Among 14 crystals that contain nitrogen, which one reaches an elastic constant C44 of 82.8 GPa, within 10.0 GPa? We calculate the elastic constant C44 with LDA in SIESTA, candidate by candidate.

For each candidate, earlier calculations provide the formation energy. These values are collected below.

```
candidate  structure  formation energy (eV/atom)
Zr3CN            R3c                     -1.3426
ZrMoCN           R3m                     -1.0854
AlN        rock salt                     -1.8372
LiAgGeN2       P-4m2                     -0.1042
YN         rock salt                     -2.3358
AlBAsN           R3m                     -0.8335
GaN        rock salt                     -0.5603
YAlN2           R-3m                     -1.8776
ZrMoN2         P-3m1                     -1.4712
TiMoN2         P-3m1                     -1.6682
In2CN           R-3m                      0.6711
ScInN2        P4/mmm                     -1.3088
MgSiN2          P3m1                     -1.3317
CuTeCN        P6_3mc                      0.4917
```

For crystals that contain nitrogen, formation energy and elastic constant C44 tend to move in opposite directions. A higher formation energy mostly means a lower elastic constant C44. This trend steers the search.

The search begins with TiMoN2, which gives 289.5 GPa. Too high. The next choice is CuTeCN, whose formation energy is higher, at 0.4917 eV/atom. Its result is 5.6 GPa. The linear estimate from the last two results is a formation energy of about -0.0956 eV/atom. Among the remaining candidates, LiAgGeN2 is nearest, with -0.1042 eV/atom. The result is 38.4 GPa. Linear estimate from the last two results: formation energy about -0.9108 eV/atom. Closest remaining candidate AlBAsN (-0.8335 eV/atom) gives 74.3 GPa. This is the crystal we were looking for. Its result matches the target, 82.8 GPa.